# Finding the strain along [001] under uniaxial stress that gives NdAl2Ni (Cmcm) a chosen transverse strain

Using PET-OMat-S in UPET, we look for the strain along [001] under uniaxial stress that brings the transverse strain of NdAl2Ni (Cmcm) to −0.3 %, within 0.1 %. You may choose only among -2, -1, +1 and +2 %, since no other settings can be run.

At −1 %, the first run gives a value of 0.3 %. To correct a value that is too high, we use the fact that a crystal that is stretched in one direction usually shrinks across it. This leads to +2 %, and the run gives −0.7 %. A linear estimate from the last two runs puts the target near +0.8 %. The nearest setting we can use is +1 %. It gives −0.3 %. This meets the tolerance, and the search finishes.